**Selecting from crystals of space group P3m1 by effective hole mass**

Among 8 crystals of space group P3m1, we look for one with an effective hole mass of 0.317 mₑ within 0.020 mₑ. PBEsol calculations in ABINIT handle one candidate after the other. From earlier calculations, the band gap of every candidate is known:

\begin{tabular}{lr}
\hline
candidate & band gap (eV) \\
\hline
MgZn2S3 & 2.259 \\
MgZn2Se3 & 1.455 \\
Al5GaN6 & 3.432 \\
AlBN2 & 3.996 \\
ZrHfTiPb3O9 & 2.800 \\
Zn3HgSeS3 & 0.780 \\
MgZn2Te3 & 1.305 \\
Mg4SiSnO8 & 2.937 \\
\hline
\end{tabular}

This trend holds for crystals of space group P3m1 in earlier results: as the band gap gets larger, the effective hole mass mostly gets larger. It guides which candidate comes next.

1. First, we calculate Mg4SiSnO8 and obtain 3.198 mₑ.
2. That is too high, so the next candidate has a smaller band gap: Zn3HgSeS3, at 0.780 eV. It gives 0.304 mₑ.

That matches the target of 0.317 mₑ within the tolerance, and the search ends after two runs.